I searched for the pressure that gives GaInO3 (I4/mcm) a minimum direct gap of 0.53 eV, accepting a deviation of 0.01 eV. All runs used PBE+D3(BJ) with CP2K 2026.2. Before these calculations, the structures were relaxed with a different method, PBE. It should be said that the calculations are restricted to 0, 3, 6, 9 and 12 GPa.

At 0 GPa, the calculation gives 0.43 eV. With the first run at the end of the available range giving a value that is too low, all remaining settings lie on one side of it. Of these, 3 GPa is tried next and gives 0.47 eV. Going further in the same direction, at 9 GPa, the result was 0.50 eV. Drawing a straight line through the two most recent points puts the target near 15.0 GPa, so the next run is at 12 GPa, the closest setting available, and it yields 0.53 eV. This agrees with 0.53 eV within the tolerance, so no further runs are needed.